### Search among crystals that contain tin for a target elastic constant C44

The task is to find, among 9 crystals that contain tin, one with an elastic constant C44 of 48.38 GPa within 2.00 GPa. The elastic constant C44 is calculated with PBE in VASP 6.6.1, candidate by candidate. For each candidate, the mean nearest-neighbour distance from earlier calculations is listed below.

| candidate | structure | mean nearest-neighbour distance (Å) |
|---|---|---|
| MgCdSn2O6 | R3 | 2.094 |
| Si6GeSn | P-42m | 2.422 |
| SnO2 | P4_2/mnm | 2.092 |
| CaSnSO2 | P4/mmm | 2.310 |
| Mg4SnN4 | P-43m | 2.099 |
| ZnSnCl6 | R-3 | 2.494 |
| NbGe2Sn | P-4m2 | 2.593 |
| SnPbTeS | P4/mmm | 3.111 |
| ZnCdGeSnO6 | R3 | 1.985 |

Earlier results for crystals that contain tin show that those with a larger mean nearest-neighbour distance mostly have a lower elastic constant C44. This guides the choice.

The first calculation, for Mg4SnN4, gives 75.44 GPa. Since the value is too high, we pick Si6GeSn (P-42m), whose mean nearest-neighbour distance is larger at 2.422 Å. The result is 62.87 GPa. Above target. The next candidate, NbGe2Sn, has a larger mean nearest-neighbour distance of 2.593 Å and gives 4.42 GPa. A straight line through the last two results puts the target at a mean nearest-neighbour distance of about 2.464 Å. Of the remaining candidates, ZnSnCl6 comes nearest (2.494 Å) and gives 15.96 GPa. The search has ended without a match. The results so far and the search rule put the wanted mean nearest-neighbour distance between 2.422 Å and 2.494 Å, but no untried candidate falls in that range. The closest result came from Si6GeSn (P-42m), with 62.87 GPa.